Adjusting biaxial strain in the (001) plane to reach a given volume per atom in MgSe (rock salt)

This search finds the biaxial strain in the (001) plane for which MgSe (rock salt) reaches a volume per atom of 19.6 Å³, with a tolerance of 0.1 Å³. Runs use PBE+D3(BJ) in ABINIT. Permitted settings for the runs are -1.2, 0, +1.2 and +2.4 %. Intermediate values are not available.

The first run, at +2.4 %, gives 20.7 Å³. Stretching a crystal usually gives it more volume. As the value is too high, +1.2 % is the next setting to try. It gives 20.3 Å³.

A linear estimate from the last two runs puts the target at about -0.9 %. The run at -1.2 %, the closest setting, gives 19.6 Å³. That meets the target within the tolerance. The search stops here after three runs.